### A survey of crystals that contain hafnium for a prescribed formation energy

The search covers 10 crystals that contain hafnium, of which one with a formation energy of -0.55 eV/atom, to within 0.08 eV/atom, is required. Each candidate is calculated individually with SevenNet-0 in SevenNet. Previous calculations supply the following values of the mean nearest-neighbour distance for the candidates.

```
candidate          mean nearest-neighbour distance (Å)
HfTi2Ge3O9 (P4mm)                                 1.97
SrHfAl2O6 (I-42m)                                 1.99
HfZn2SiO6 (R3)                                    1.88
Hf2GeO6 (I4/mmm)                                  2.16
HfSO5 (Pnma)                                      1.61
MgHfB4 (Pmmm)                                     2.02
HfTa3C4 (Pm-3m)                                   2.26
HfTiNb2Si8 (Cm)                                   2.53
Hf2P (P-62m)                                      2.70
HfSnPb2O6 (R3m)                                   2.14
```

Previous results for crystals that contain hafnium indicate that the formation energy is mostly higher where the mean nearest-neighbour distance is larger. This relation informs the selection. For HfZn2SiO6, the first candidate, the calculation yields -2.36 eV/atom. The result lies below the target. A candidate with a larger mean nearest-neighbour distance is therefore selected, namely HfTiNb2Si8, at 2.53 Å, and its calculation yields -0.56 eV/atom. Accordingly, this is the crystal that was looked for, and no further candidates need be examined.